Search over biaxial strain in its plane for a target film height of ReMoS4 (single layer)

It is to be determined at which biaxial strain in its plane the film height of ReMoS4 (single layer) is 3.250 Å, with a tolerance of 0.006 Å. LDA calculations in VASP are used for this. The runs are limited to -1.6, -0.8, 0, +0.8 and +1.6 %, and no other settings can be calculated.

A first run was made at 0 %, giving 3.292 Å.
A second run at −1.6 % was needed, because the value was too high and one run alone gives no direction. It yielded 3.338 Å.
A linear estimate from the last two runs places the target near +1.46 %. The closest available setting is +1.6 %, where 3.232 Å was obtained.
According to a straight line through the last two points, the target lies at about +1.06 %. A run at the nearest setting, +0.8 %, yielded 3.264 Å.
No available setting meets the tolerance. The results for the neighbouring settings +0.8 % and +1.6 % enclose the target of 3.250 Å, and the closer of the two is obtained with +0.8 %, at 3.264 Å. Linear interpolation between them places the target at about +1.15 %.